**Screening crystals of two elements for a chosen minimum direct gap**

The problem is to find which of 10 crystals of two elements has a minimum direct gap of 0.850 eV, within 0.200 eV. The minimum direct gap is calculated with PBE in GPAW, for one candidate at a time. The crystal structures used here had previously been relaxed with LDA. The known values of the mean atomic mass for the candidates are given in the following table.

| candidate | structure | mean atomic mass (u) |
|---|---|---|
| Nb2O5 | Pmmn | 38.0 |
| ZnSe | zinc blende | 72.2 |
| In2S3 | R-3 | 65.2 |
| SnO2 | P3_121 | 50.2 |
| CO2 | P4_12_12 | 14.7 |
| SiGe | P3m1 | 50.4 |
| Na2O | Pn-3m | 20.7 |
| SiO2 | P4_12_12 | 20.0 |
| MgO | rock salt | 20.2 |
| HfO2 | P3_121 | 70.2 |

For crystals of two elements, earlier results indicate that the minimum direct gap is mostly smaller where the mean atomic mass is higher. The choice of candidate is guided accordingly.

The first candidate is SnO2. Its minimum direct gap comes out as 1.588 eV.

The value lies above the target, which points to a crystal with a higher mean atomic mass. For In2S3, with 65.2 u, the result is 0.891 eV.

The value is within the tolerance of the target, and this crystal is the one sought.